This search targets a shear modulus of 21.64 GPa (within 1.00 GPa) among 12 crystals that contain antimony. I calculate candidates one by one with PBEsol in the unnamed code. I start from the formation energy values of the candidates, known from earlier calculations and collected in the following table.

```json
[
  {"candidate": "Al2GaInSb4 (P3m1)", "formation energy (eV/atom)": -0.086},
  {"candidate": "Ga3InSb2As2 (P3m1)", "formation energy (eV/atom)": -0.155},
  {"candidate": "Ga4In2Sb3As3 (P3m1)", "formation energy (eV/atom)": -0.166},
  {"candidate": "Ti2CoCuSb2 (R3m)", "formation energy (eV/atom)": -0.364},
  {"candidate": "GaIn6Sb7 (R3m)", "formation energy (eV/atom)": -0.072},
  {"candidate": "AlGa3InSb5 (R3m)", "formation energy (eV/atom)": -0.093},
  {"candidate": "Sc4PdPt3Sb4 (P-43m)", "formation energy (eV/atom)": -1.158},
  {"candidate": "LaCrSbO (P4/nmm)", "formation energy (eV/atom)": -1.557},
  {"candidate": "Ba8Sb4H2O (I4/mmm)", "formation energy (eV/atom)": -1.226},
  {"candidate": "TaSbO4 (Cmmm)", "formation energy (eV/atom)": -2.075},
  {"candidate": "AgSbSe (Pnma)", "formation energy (eV/atom)": -0.041},
  {"candidate": "In6SbAs5 (P3m1)", "formation energy (eV/atom)": -0.159}
]
```

Earlier results for crystals that contain antimony show that those with a higher formation energy mostly have a lower shear modulus. I use this trend to guide the choice of the next candidate.

1. I begin with Ti2CoCuSb2 and find a shear modulus of 56.50 GPa.
2. Too high. A crystal with a higher formation energy comes next, namely GaIn6Sb7 at -0.072 eV/atom, which gives 21.37 GPa.

This crystal matches the target of 21.64 GPa within the tolerance, so it is the one I was looking for. The search took two runs.